Lattice parameter b as a selection criterion for crystals of space group F222

Among 14 crystals of space group F222, one is sought whose lattice parameter b lies within 0.0700 Å of 8.1173 Å. The lattice parameter b is obtained candidate by candidate from PET-MAD-S 1.6 calculations in UPET 0.3.1. For all candidates the mean atomic mass is available in advance:

```
candidate    mean atomic mass (u)
NbWSi4                       64.8
SrYIr4C4                     99.3
TiTaSi4                      56.9
GeSn                         95.7
TiMoSi2Ge2                   57.5
HfTiSi2Ge2                   71.3
TiWSi2Ge2                    72.2
TaNbGe4                      94.1
TiNbGe4                      71.9
TiNbSi4                      42.2
ZrNbGe4                      79.1
GaIn3Te2Se2                 103.4
TiWSi4                       57.3
Cd2CuAuPb2                  150.0
```

Among crystals of space group F222, a higher mean atomic mass has mostly gone with a larger lattice parameter b in earlier results, and the choice is guided by this.

1. For TaNbGe4, the first candidate, the lattice parameter b comes out at 8.8924 Å.
2. With the result above the target, TiWSi2Ge2 follows, having a mean atomic mass of 72.2 u, which is lower. Its result is 8.6649 Å.
3. The result exceeds the target. The next candidate is therefore TiWSi4, whose mean atomic mass is lower at 57.3 u, and it yields 8.1070 Å.

This crystal meets the target within the tolerance and is the one sought, found after three runs.